Finding a target band gap among crystals of space group P-3m1 that contain nitrogen

The goal is a band gap of 1.6 eV, with a tolerance of 0.1 eV. We go through 13 crystals of space group P-3m1 that contain nitrogen one at a time and calculate the band gap with HSE06@PBE in GPAW. A relaxation with PBEsol precedes these calculations and supplies the crystal structures. Below, each candidate appears with its known mean atomic mass.

```
candidate  mean atomic mass (u)
SrZn2N2                   49.28
Ca2NF                     28.29
Li2SnN2                   32.12
MgBe2N2                   14.07
SrMg2N2                   32.85
YInN2                     57.94
ZnBe2N2                   22.28
CaMg2N2                   23.34
Zr2SN2                    48.50
Be2CdN2                   31.69
Ca2NCl                    32.40
YGaIn4N6                  58.50
Hf2SN2                    83.41
```

The search draws on earlier results for crystals of space group P-3m1 that contain nitrogen, which show that a higher mean atomic mass mostly comes with a smaller band gap.

The search begins with Be2CdN2. Its band gap comes out at 2.5 eV. Since the value is too high, the next choice is Zr2SN2, with a higher mean atomic mass of 48.50 u. The calculation returns 1.6 eV. Zr2SN2 meets the target with 1.6 eV, after two runs.